The aim is to find the pressure at which MgAg (CsCl type) has a volume per atom of 17.19 Å³, within 0.20 Å³. Each run is a PBEsol calculation in GPAW. Only the settings 0, 4, 8 and 12 GPa are available for runs.

A first calculation at 0 GPa yields 17.68 Å³. The search moves to 8 GPa, because the value is too high and pressure lowers the volume per atom. At 8 GPa the result is 16.18 Å³.

A linear estimate from the last two runs puts the target near 2.6 GPa. The next run is at 4 GPa, the closest setting available, and gives 16.84 Å³. Between the neighbouring settings 0 GPa and 4 GPa the result passes through 17.19 Å³, yet neither is within tolerance. The nearer of the two is 4 GPa, giving 16.84 Å³. The linear estimate for the target is about 2.3 GPa.